At what pressure does LiZn3B (P6/mmm) reach a volume per atom of 13.1 Å³, to within 0.1 Å³? Calculations with MACE-MPA-0 in MACE can settle this. The choice is limited to 0, 3, 6, 9 and 12 GPa, so any answer has to be one of those.

Starting at 0 GPa, the run gives 14.5 Å³. The value so far is too high. Since pressure lowers the volume per atom, the next setting to try is 6 GPa, and that gives 13.1 Å³. 6 GPa is the answer, with 13.1 Å³, reached in two runs.